**Density of Ca2LaPC (P4mm) as a function of biaxial strain in the (001) plane**

For Ca2LaPC (P4mm), the biaxial strain in the (001) plane is to be found at which the density equals 3.45 g/cm³ to within 0.01 g/cm³. The question is answered by calculations with r2SCAN, using VASP. No settings other than -1.5, -0.75, 0, +0.75 and +1.5 % were considered in the calculations.

The value obtained in the first run, at 0 %, is 3.40 g/cm³.

The next run used −1.5 %, which gave 3.45 g/cm³. This setting was chosen on the side indicated by physics, since stretching a crystal usually lowers its density and the preceding value was too low. The target 3.45 g/cm³ is thereby reached within the tolerance, and no further runs were made.